Which biaxial strain in its plane gives PtSe2 (single layer) a film height of 2.49 Å, within 0.01 Å, is the question here, and calculations with PBEsol in Quantum ESPRESSO 7.5 settle it. Only the settings 0, +1.2, +2.4 and +4.8 % enter the calculations, so the answer must come from among them.

At 0 %, the first calculation yields 2.59 Å.

With the first run at the edge of the range and its value too high, every remaining candidate lies on one side. The search turns to +2.4 % and obtains 2.49 Å.

This meets the target of 2.49 Å within the tolerance, so no further runs are needed.